The search is for a crystal among 11 sheets that contain oxygen whose electron affinity is 3.013 eV, within 0.100 eV. Candidates are calculated one at a time with rev-vdW-DF2 in VASP 6.6.1.

From earlier calculations, the band gaps of the candidates are as follows.

```
candidate,form,band gap (eV)
Hg4TeSO8,single layer,2.1
Ge3Sb2O9,single layer,4.0
V2PbO6,2 layers,1.9
LiH2NO3,2 layers,2.5
NiH2O2,4 layers,0.8
CrWO6,single layer,0.1
YBrO,single layer,4.6
PbC2O4,single layer,3.0
MoBr2O2,2 layers,1.1
CrClO,single layer,0.7
PbO,5 layers,1.5
```

Since earlier results for sheets that contain oxygen mostly pair a larger band gap with a smaller electron affinity, the candidates are chosen accordingly.

For YBrO, the first candidate, the calculated electron affinity is 2.767 eV. Too low a result calls for a smaller band gap. The choice falls on Ge3Sb2O9, whose band gap is 4.0 eV, and it gives 2.543 eV. The result for Ge3Sb2O9 moved away from the target, against the rule of thumb, so the band gap is not all that counts. The search goes on. Since the value is too low, PbC2O4 is chosen next for its smaller band gap of 3.0 eV. It yields 3.072 eV. The value matches 3.013 eV within the tolerance, so this is the crystal sought.